The aim here is a volume per atom of 39.02 Å³ for Ba3SrTe4 (Pm-3m), accurate to 0.03 Å³, and the setting to vary is the strain along [110] under uniaxial stress. All runs use LDA in SIESTA 5.4.2. We should keep in mind that runs can only be made at the following settings: -2, -1, 0, +1 and +2 %.

The first run, at +1 %, gives 39.43 Å³. The value so far is too high. Since stretching a crystal usually gives it more volume, the next setting should lie on the side this indicates, and so we take 0 %, which gives 39.30 Å³. A straight line through the last two runs reaches the target at about −2.2 %. The nearest available setting is −2 %, and it gives 39.01 Å³. That meets the tolerance, and we can stop after three runs.